### Finding a crystal with a target minimum optical phonon frequency among crystals of space group R3m

Using LDA in VASP, we compute the minimum optical phonon frequency of 12 crystals of space group R3m one by one until a candidate reaches 50 cm⁻¹ within 1 cm⁻¹. Earlier calculations provide the volume per atom of each candidate, listed in the following table.

```
candidate    volume per atom (Å³)
AlTlAsP                    24.351
Sn4SeS7                    22.858
GaInAsP                    23.456
ScZnAlO4                   10.498
NaAlSeS                    24.459
ZnCdSeS                    22.833
AlAgSeS                    22.289
Al5AsP4                    20.600
Al2Ga3As2P3                20.791
NbSbC2                     18.084
Mg2AsBr                    27.293
GeSe                       21.399
```

The choice of candidates follows a trend seen in earlier results for crystals of space group R3m. In these, a larger volume per atom usually comes with a lower minimum optical phonon frequency. The search begins with Sn4SeS7, which yields 52 cm⁻¹. The value exceeds the target. We therefore choose GaInAsP, whose volume per atom is larger at 23.456 Å³, and obtain 55 cm⁻¹. The result for GaInAsP moves away from the target, against the rule of thumb, so the volume per atom is not all that counts. We continue the search. A larger volume per atom should lower the result, so we calculate NaAlSeS, with 24.459 Å³, and find 46 cm⁻¹. The result lies below the target, which points to AlTlAsP with its smaller volume per atom of 24.351 Å³. It yields 51 cm⁻¹. The crystal thus meets the target of 50 cm⁻¹, and no further candidate is needed.